## Selecting one of the films that contain selenium by its ionisation energy

Calculations with rSCAN in VASP search 9 films that contain selenium for an ionisation energy of 5.192 eV, within 0.050 eV. One candidate is calculated at a time. The calculations used structures relaxed beforehand with r2SCAN.

The following table shows the band gap for each candidate, taken from earlier calculations.

| candidate | crystal structure | film | band gap (eV) |
|---|---|---|---|
| ZnCu2GeSe2S2(110) | Pmn2_1 | 10.0 Å | 1.3 |
| MgSe(110) | zinc blende | 8.4 Å | 3.3 |
| BeCd4Te3Se2(010) | Cm | 8.7 Å | 2.0 |
| Mg5Te3Se2(100) | C2/m | 13.7 Å | 1.7 |
| CdPbSe2(10-10) | P6_3mc | 3.7 Å | 1.5 |
| Zn3TeSeS(100) | Imm2 | 8.1 Å | 2.0 |
| KHgSe(001) | C2/m | 21.7 Å | 1.0 |
| Mg3Se2S(11-20) | P3m1 | 4.1 Å | 3.3 |
| BeSe(110) | zinc blende | 20.1 Å | 2.8 |

Earlier results for films that contain selenium suggest a rule. A larger band gap mostly comes with a higher ionisation energy. Candidates were chosen with this in mind.

The first candidate is MgSe(110). Its ionisation energy is 6.567 eV. This is too high. A crystal with a smaller band gap is next. This is BeCd4Te3Se2(010), with a band gap of 2.0 eV. It gives 5.830 eV. This exceeds the target. ZnCu2GeSe2S2(110) is chosen next, since its band gap of 1.3 eV is smaller. The result is 5.110 eV. A straight line through the two latest results points to a band gap near 1.4 eV. CdPbSe2(10-10) has a band gap of 1.5 eV, the closest among those left. The result is 5.337 eV. Of the values computed in four runs, the one for ZnCu2GeSe2S2(110) (5.110 eV) came closest. By those results and the search rule, the wanted crystal should have a band gap between 1.3 eV and 1.5 eV. No untried candidate falls there, so the search ends without a result.